### Screening of crystals of space group R3m for a given minimum direct gap

We screen 9 crystals of space group R3m for a minimum direct gap of 0.6 eV, with a tolerance of 0.1 eV. Each calculation uses LAK in VASP and treats a single candidate. Structural relaxation preceded these calculations and used PBEsol. The table below lists the known mean atomic mass of each candidate.

| candidate | mean atomic mass (u) |
|---|---|
| Zn4SnSe2S3 | 63.4 |
| Al5As2P3 | 37.8 |
| Ca3AsPO8 | 27.2 |
| Ca3BiPO8 | 37.6 |
| Si7Sn | 39.4 |
| Ga4As3P | 66.8 |
| Si5Sn3 | 62.1 |
| AlIn4Sb3As2 | 100.1 |
| Ca3SbPO8 | 30.8 |

Among crystals of space group R3m, those with a higher mean atomic mass mostly have a smaller minimum direct gap, according to earlier results. The search uses this trend.

Our first candidate, Al5As2P3, yields 3.1 eV. The result is too high. We therefore pick a crystal with a higher mean atomic mass: Ga4As3P, at 66.8 u. It gives 1.6 eV. The value lies above the target, so we move to a higher mean atomic mass. AlIn4Sb3As2 has 100.1 u and gives 0.2 eV. A total of three runs did not yield the wanted crystal. The search rule, together with these results, points to a mean atomic mass between 66.8 u and 100.1 u. None of the untried candidates has a mean atomic mass within these bounds. The result closest to the target was that of AlIn4Sb3As2, at 0.2 eV.